This section follows a search for the pressure that brings the mean nearest-neighbour distance of ZrSi2PbO8 (Pmmm) to 1.887 Å, with a tolerance of 0.001 Å, based on PBE runs in Quantum ESPRESSO 7.5. Runs are available at 0, 2.5, 5, 7.5 and 10 GPa and at no other settings, which means the setting in question can only be one of these.

The search begins at 0 GPa, where the result is 1.913 Å. It is known that pressure usually brings the atoms closer together. With the current value too high, this pointed the search toward 5 GPa, and the run there gave 1.899 Å. From a straight line through the last two runs, the target should be reached at about 9.3 GPa. The next run is therefore made at 10 GPa, the nearest setting available, and gives 1.887 Å. This lies within the tolerance, so the search ends here after three runs.